## A search among crystals that contain hafnium for a given formation energy

We ask which of 13 crystals that contain hafnium has a formation energy of -0.63 eV/atom, within 0.10 eV/atom, and calculate the formation energy one candidate at a time with PBEsol in the unnamed code.

From earlier calculations, the mean nearest-neighbour distance of each candidate is known:

| candidate | mean nearest-neighbour distance (Å) |
|---|---|
| HfFePd6 (P4/mmm) | 2.726 |
| HfSnO4 (Pmma) | 1.973 |
| HfNb2VN4 (P-6m2) | 2.154 |
| Zr2HfN3 (Cm) | 2.259 |
| HfNb3N4 (Pm-3m) | 2.206 |
| Zr2HfN3 (P-3m1) | 2.254 |
| HfTe (NiAs type) | 2.877 |
| ZrHfTiN3 (P3m1) | 2.192 |
| HfPtSi (Pnma) | 2.549 |
| Hf2CuAuSi4 (P-4m2) | 2.608 |
| Hf3SnO8 (Pmm2) | 2.040 |
| KEuHfMoO6 (F-43m) | 2.135 |
| BaSrZrHfO6 (P4/nmm) | 2.240 |

Among crystals that contain hafnium, a larger mean nearest-neighbour distance mostly goes with a higher formation energy, according to earlier results. The search uses this to pick the next candidate.

The first candidate is BaSrZrHfO6, and its formation energy comes out as -3.37 eV/atom. The result falls short of the target. We therefore pick HfTe, whose mean nearest-neighbour distance is larger at 2.877 Å, and obtain -0.67 eV/atom. That matches the target of -0.63 eV/atom, and the search stops after two runs.